Selecting among crystals that contain aluminium by their band gap

The aim is to find, among 13 crystals that contain aluminium, a crystal whose band gap is 0.91 eV to within 0.20 eV. Candidates were calculated one after another using G0W0@PBEsol in VASP 6.6.1. All calculations start from structures relaxed with PBE.

For every candidate, the mean atomic mass is known beforehand and given below.

| candidate | structure | mean atomic mass (u) |
|---|---|---|
| Al3BN4 | P-43m | 18.5 |
| AlGa3P4 | P-43m | 45.0 |
| Ga3AlAs4 | Pm | 67.0 |
| TaAlO4 | Cmmm | 45.3 |
| AlBP2 | P-4m2 | 24.9 |
| ScAlGa2O6 | R3 | 30.7 |
| Al2AsP | P-4m2 | 40.0 |
| LiAlO2 | R3m | 16.5 |
| NbAlO4 | P-4m2 | 30.6 |
| Al2GaInN4 | P-42m | 36.8 |
| Al4P3N | P-43m | 26.9 |
| GaAlN2 | R3m | 31.2 |
| Al4SbAs2P | Pm | 51.3 |

Within crystals that contain aluminium, the mean atomic mass and the band gap have mostly moved in opposite directions in earlier results, those with a higher mean atomic mass having a smaller band gap. The next candidate is chosen accordingly.

The value obtained for AlBP2, the starting candidate, is 1.36 eV. The value lies above the target. Al4P3N, whose mean atomic mass is higher at 26.9 u, is therefore calculated next and gives 1.35 eV. As the result exceeds the target, the search moves to a higher mean atomic mass. The next candidate, NbAlO4 (30.6 u), yields 3.58 eV. Against the rule of thumb, NbAlO4 takes the result further from the target. This indicates that the mean atomic mass does not account for everything, and the search is continued. To lower the result, a candidate with a higher mean atomic mass is needed. Al4SbAs2P, at 51.3 u, gives 1.26 eV. The next candidate is Ga3AlAs4, selected for its higher mean atomic mass of 67.0 u, since the previous value was too high. Its result is 1.04 eV. This is the crystal that was looked for, and the search concludes after five runs.